We want to know at what strain along [001] under uniaxial stress the volume per atom of Pd2Pt2Si3Ge (Pm) comes to 15.36 Å³, give or take 0.01 Å³. To find out, we run r2SCAN in VASP. The settings we are able to run are -3, -1.5, 0, +1.5 and +3 %, and no others.

The first run, at 0 %, gives 15.29 Å³. It helps to remember that stretching a crystal usually gives it more volume. Our value is too low, so +1.5 % is the next setting on the right side, and it gives 15.36 Å³. The result lies within the tolerance, which completes the search.